To find the strain along [001] under uniaxial stress at which MnFe4Co3 (Pm) attains a volume per atom of 11.012 Å³, within 0.006 Å³, we performed a series of PBEsol calculations with GPAW. Since runs are possible only at -1.5, -1, -0.5 and 0 %, the answer is restricted to these values.

Starting at 0 %, we obtain 11.088 Å³. It is known that stretching a crystal usually gives it more volume. As the current result was too high, this pointed to -1 % as the next setting, and the run there gave 11.026 Å³. Although the change went the right way, it was too small, and the next calculation was therefore made further on, at -1.5 %. It yields 10.994 Å³. No available setting reached the target of 11.012 Å³ within the tolerance. Although it lies between the results for the adjacent settings -1.5 % and -1 %, both miss it, with -1 % coming closest at 11.026 Å³. A straight line between the two results would reach the target at about -1.22 %.